**Dependence of the lattice parameter c of Al4As3P (I-42m) on share of As replaced by Sb, with a search for a set value**

For Al4As3P (I-42m), the share of As replaced by Sb is sought at which the lattice parameter c comes to 11.4764 Å, with a tolerance of 0.0300 Å. Each run uses PBEsol as implemented in VASP 6.6.1. The available runs are restricted to the settings 0, 33.3, 66.7 and 100 %.

A first calculation at 100 % gives 11.9440 Å.
Because the initial run was made at the extreme setting and its value was too high, the search could continue in one direction only. At 66.7 % the value is 11.6733 Å.
Drawing a straight line through the two most recent results gives about 42 % for the target. The run at 33.3 %, the nearest available setting, gives 11.4755 Å.
This lies within the tolerance, and the search is complete after three runs.